# A screen of crystals that contain silicon for a desired minimum direct gap

Among 9 crystals that contain silicon, the search is for a crystal with a minimum direct gap of 2.92 eV, within 0.20 eV, and the candidates are taken one by one and calculated with PBE+D3(BJ) using GPAW 26.7.0. The calculations start from crystal structures that had already been relaxed with PBEsol.

The search can draw on the mean atomic mass, known for every candidate and set out in the table below.

| candidate | structure | mean atomic mass (u) |
|---|---|---|
| SiGeSn2N4 | Pmc2_1 | 49.3 |
| SiGeO4 | P2_1/c | 27.5 |
| ZnCdSi2O6 | R3 | 33.0 |
| SiGe3O8 | Cmmm | 31.2 |
| SiO2 | P3_121 | 20.0 |
| SiGeSn2O8 | I-4 | 38.8 |
| Lu2Si2O7 | C2/m | 47.1 |
| SiO2 | P3_221 | 20.0 |
| MgSiO3 | R-3c | 20.1 |

Earlier results for crystals that contain silicon show that those with a higher mean atomic mass mostly have a smaller minimum direct gap, and this trend guides the choice of candidates. The search opens with SiGeSn2N4, for which the minimum direct gap comes to 1.31 eV. Because the value is below the target, SiGeSn2O8 is tried next, since its mean atomic mass of 38.8 u is lower. It returns 1.50 eV. This falls short of the target, and the search therefore turns to a crystal with a lower mean atomic mass, namely SiGe3O8 (31.2 u). Its result is 2.03 eV. With the value too low, the next choice is SiGeO4, which has a lower mean atomic mass of 27.5 u and gives 2.80 eV. This crystal is therefore the one that was sought, and the search ends here.